# Finding the biaxial strain in the (001) plane that gives Fe (bcc) a target volume per atom

At which biaxial strain in the (001) plane does the volume per atom of Fe (bcc) reach 10.57 Å³, within 0.02 Å³? Calculations with LDA in GPAW 26.7.0 answer this. The available settings are -1.6, -0.8, 0, +0.8 and +1.6 %. Runs at other settings are not possible.

The first run, at +1.6 %, gives 10.64 Å³.

With the value too high, the search moves toward 0 % because stretching a crystal usually gives it more volume. That run gives 10.48 Å³.

The linear estimate from the last two runs is about +0.90 %. The next run uses the nearest available setting, +0.8 %, and gives 10.56 Å³.

This meets the target 10.57 Å³ within the tolerance. The search ends here, after three runs.